We want to find, among 13 films that contain oxygen, a crystal with an electron affinity of 3.60 eV, allowing 0.10 eV either way. The electron affinity is calculated one candidate after another with PBE in CP2K. The crystal structures used here had been relaxed beforehand with another method, PBEsol. The band gap of every candidate is already known from earlier calculations, and the values are collected in the following table.

\begin{tabular}{lrrr}
\hline
candidate & crystal structure & film & band gap (eV) \\
\hline
HfSnO4(010) & Cmmm & 13.6 Å & 1.66 \\
GaInO3(0001) & R-3 & 14.1 Å & 1.75 \\
AgBiTeO(100) & P4/nmm & 4.1 Å & 0.52 \\
MnWO4(001) & P2/c & 5.0 Å & 1.87 \\
MgO(10-10) & wurtzite & 11.4 Å & 2.67 \\
BaSrSnO4(001) & – & 13 Å, Sr at the surface & 2.50 \\
ScAlMgO4(11-20) & R3m & 8.1 Å & 3.71 \\
Ge2N2O(010) & Cc & 5.4 Å & 2.45 \\
Ca4SbAsO(100) & I4mm & 9.1 Å & 0.38 \\
KLaC2O6(010) & C2/m & 5.0 Å & 4.00 \\
In2O3(100) & Pbcn & 16.0 Å & 0.95 \\
CuScO2(10-10) & R-3m & 5.5 Å & 0.80 \\
SrTiO3(100) & I4/mcm & 8.2 Å & 2.49 \\
\hline
\end{tabular}

Earlier results for films that contain oxygen show that band gap and electron affinity mostly move in opposite directions, so that a larger band gap tends to go with a smaller value of electron affinity. We use this to guide the choice among the candidates.

The first candidate is BaSrSnO4(001), and its electron affinity comes out as 1.99 eV. We are below the target and therefore move to a smaller band gap. For In2O3(100), at 0.95 eV, we find 4.98 eV. Joining the last two results by a straight line, we expect the target near a band gap of 1.67 eV. The closest remaining candidate is HfSnO4(010), at 1.66 eV, which yields 5.87 eV. With HfSnO4(010) the value moved the wrong way, which shows that the band gap is not the only thing that matters. We carry on. We are above the target and therefore move to a larger band gap. For SrTiO3(100), at 2.49 eV, we find 3.64 eV. This crystal is therefore the one we were looking for.